Picking one of the crystals of three elements to match an elastic constant C12

Question: which of 10 crystals of three elements has an elastic constant C12 of 38 GPa, within 4 GPa? Elastic constant C12 was calculated one candidate at a time with MACE-MPA-0 in MACE. The volume per atom of each candidate is known from earlier calculations:

```
candidate	structure	volume per atom (Å³)
Ni2RuSi	Heusler	11.875
ZnHgSe2	P3m1	27.156
YInN2	R-3m	13.883
AlAuSe2	P3m1	25.527
CuAu2Sn	Heusler	18.213
SrGeS3	R32	24.152
ZrVAl6	P4/mmm	15.874
MgCd3Te4	P3m1	36.346
LiInO	P4/mmm	13.589
MgCu3O4	P-43m	11.891
```

For crystals of three elements, previous results show a trend: larger volume per atom, mostly lower elastic constant C12. The choice of candidates follows it. Starting with MgCd3Te4, the elastic constant C12 comes out as 28 GPa. Below target, so the next candidate has a smaller volume per atom: ZnHgSe2 at 27.156 Å³. It gives 37 GPa. This crystal meets the target within the tolerance. Total: two runs.